Which of 8 crystals that contain hafnium has a minimum direct gap of 6.5 eV? A deviation of up to 0.2 eV is accepted. The minimum direct gap is computed with HSE06 in the unnamed plane-wave code, for one crystal after another. Each candidate has a volume per atom from earlier calculations. These values are collected in the following table.

```
candidate   structure  volume per atom (Å³)
Ba2HfSe2S2     I4/mmm                28.830
HfPbO3            R3m                14.440
Hf2N2O         I4/mmm                17.312
HfO2             Pnma                 9.895
BaSrHf2O6        Imm2                14.134
HfCu2Se3         C2/m                21.267
HfO2         P4_2/nmc                11.053
ZrHfO4             Pc                11.632
```

Earlier results cover crystals that contain hafnium. They show that a larger volume per atom mostly comes with a smaller minimum direct gap. The workflow uses this to pick candidates.

The search begins with HfCu2Se3, which gives a minimum direct gap of 1.6 eV. The target is higher than this result. The next choice is HfO2 (P4_2/nmc), whose volume per atom is smaller, at 11.053 Å³. It gives 6.4 eV. Its result matches the target of 6.5 eV within the tolerance. This crystal is the one sought.